Finding the pressure that gives Ir (fcc) a wanted density

The task: find the pressure at which Ir (fcc) has a density of 23.4 g/cm³, to within 0.1 g/cm³. Each run is a PBE calculation in CP2K 2026.2. The choice is limited to 0, 5, 10 and 20 GPa, the only settings at which runs can be made.

The search begins at 10 GPa, which gives 22.8 g/cm³. The current value is too low. Since pressure raises the density, we choose 20 GPa, and the result is 23.3 g/cm³. This is within the tolerance, so the search stops here.